Biaxial strain in its plane as a route to a target mean nearest-neighbour distance in SnSe (single layer)

At what biaxial strain in its plane does the mean nearest-neighbour distance of SnSe (single layer) reach 2.722 Å within 0.001 Å? Runs with PBE in VASP settle this. Calculations are available only at -2, -1, 0, +1 and +2 %, so the answer must be chosen from these settings.

The search begins at 0 % with a value of 2.724 Å.

The result lies above the target, but one run cannot tell which way the setting should move. A run at +1 % gives 2.722 Å.

With this result inside the tolerance, the search stops.